# Picking a crystal from crystals that contain gallium by its transverse speed of sound

The task is to find, among 9 crystals that contain gallium, one whose transverse speed of sound is 5.308 km/s, within 0.070 km/s. Candidates are calculated one after another with PET-OMAD-S in UPET.

The candidates and their volume per atom, as found in earlier calculations, are these:

```
candidate          volume per atom (Å³)
Ga3BiSbP (P3m1)                  26.469
Ga6As5N (P31m)                   20.301
Sc4GaN5 (C2/m)                   10.813
AlGa7As6N2 (R3)                  17.937
MgGa2GeN4 (I-4)                  11.549
AlGa4In3N8 (Pm)                  12.756
GaIn3Cd2O8 (R-3m)                13.273
AlGa3InN5 (R3m)                  11.991
AlGa2Sb2As (P3m1)                26.672
```

The choice is guided by earlier results for crystals that contain gallium, where a larger volume per atom mostly went along with a lower transverse speed of sound.

First up is AlGa7As6N2, which gives 2.840 km/s. Because the result is too low, Sc4GaN5 is calculated next. Its volume per atom of 10.813 Å³ is smaller, and it yields 5.296 km/s. That matches the target within the tolerance. This crystal is the one we were looking for.